# Pressure as a control on the mean nearest-neighbour distance of SrSe (rock salt)

At which pressure would the mean nearest-neighbour distance of SrSe (rock salt) come to 3.12 Å, within 0.01 Å? We answered this with r2SCAN runs in VASP. Runs were possible only at 0, 1, 2 and 4 GPa.

At 0 GPa, the first result was 3.14 Å.

So far the value had been too high. As pressure usually brings the atoms closer together, the search continued at 1 GPa, where the result was 3.12 Å. It was within the tolerance, so the search stopped there.